We want the pressure at which ZrNi2Si2 (I4/mmm) has a lattice parameter a of 3.652 Å, within 0.002 Å. The calculations for this are done with LDA in ABINIT. We can only run the calculations at the following settings: 0, 2.5, 5 and 7.5 GPa. Values in between are not available.

The first run, at 2.5 GPa, gives 3.685 Å.
The value so far is too high. Since pressure usually shortens the lattice parameters, the next run uses 5 GPa, and it gives 3.669 Å.
With a straight line through the two latest results, we expect the target near 7.7 GPa. The nearest setting we have is 7.5 GPa, and there we get 3.653 Å.
Good, that lies within the tolerance of the target value. The search ends here.

For an overview, the following table collects all the runs in the order they were carried out.

```json
[
  {"pressure (GPa)": 2.5, "a (Å)": 3.685},
  {"pressure (GPa)": 5, "a (Å)": 3.669},
  {"pressure (GPa)": 7.5, "a (Å)": 3.653}
]
```